Target: a volume per atom of 8.755 Å³ within 0.020 Å³ for ReB2 (P6_3/mmc). Variable: pressure. Calculations: r2SCAN, the unnamed code. Runs can be made only at 0, 4, 8, 12 and 16 GPa.

First run, at 16 GPa: 8.701 Å³.

The value is too low. Given that pressure lowers the volume per atom, the appropriate next setting is 12 GPa. The run with 12 GPa gives 8.787 Å³.

The target 8.755 Å³ falls between the results for 12 GPa and 16 GPa, which are adjacent settings. Both miss the tolerance. Closest: 12 GPa, at 8.787 Å³. A straight line between the two results crosses the target near 13.5 GPa.